The search concerns ScRu (CsCl type) and asks which share of Ru replaced by Cu brings its lattice parameter a to 3.176 Å, within 0.002 Å. The answer is obtained from PBEsol calculations in VASP 6.6.1. Calculations are available only at 0, 25, 50, 75 and 100 %.

The search begins at 50 %, where the result is 3.186 Å. The value is higher than the target. To establish which way to proceed, a second calculation is performed at 25 %, which yields 3.175 Å. The result meets the target of 3.176 Å within the tolerance, so the search stops after two runs. If interpolated between the runs, a value of exactly 3.176 Å is obtained at approximately 27.3 %.